Finding a target c-axis lattice thermal conductivity at 300 K among crystals of space group P-4m2

Among 9 crystals of space group P-4m2, one with a c-axis lattice thermal conductivity at 300 K of 14.1 W/(m K), within 3.0 W/(m K), was sought. Each candidate was calculated in turn with PET-MAD-S 1.6 in UPET.

The mean atomic mass of every candidate was already known and is listed below.

```
candidate  mean atomic mass (u)
ScGaN2                     35.7
GaBP2                      35.6
CdHgS2                     94.3
ScAlN2                     25.0
GaAlP2                     39.7
Mg4Te3Se                   69.9
ZnCdO2                     52.4
ScInN2                     46.9
Cd4Te3Se                  113.9
```

The choice of the next candidate was guided by earlier results for crystals of space group P-4m2: in these, a higher mean atomic mass was mostly found together with a lower c-axis lattice thermal conductivity at 300 K.

1. CdHgS2 was taken as the first candidate. Its c-axis lattice thermal conductivity at 300 K was 0.7 W/(m K).
2. The value fell short of the target, so the search moved to a lower mean atomic mass, taking Mg4Te3Se (69.9 u). It gave 10.2 W/(m K).
3. A linear estimate from the last two results placed the target near a mean atomic mass of 59.9 u. The closest remaining candidate was ZnCdO2, at 52.4 u, which gave 14.7 W/(m K).

This crystal met the target of 14.1 W/(m K) and was therefore the one sought.